Finding the biaxial strain in the (001) plane that gives InAlSb2 (P-4m2) a chosen mean nearest-neighbour distance

Which biaxial strain in the (001) plane gives InAlSb2 (P-4m2) a mean nearest-neighbour distance of 2.758 Å? The tolerance is 0.001 Å. Runs with PBE in CP2K settle this. The permitted settings are -2.25, -1.5, -0.75 and 0 %. Runs at other settings are not possible.

At −0.75 % the result is 2.751 Å. It is known that stretching a crystal usually moves its atoms apart. The value reached so far is too low. The next run therefore uses 0 %. Its result is 2.759 Å.

This lies within the tolerance, and the search ends. The exact target of 2.758 Å corresponds to roughly −0.094 %. This follows from interpolation between the runs.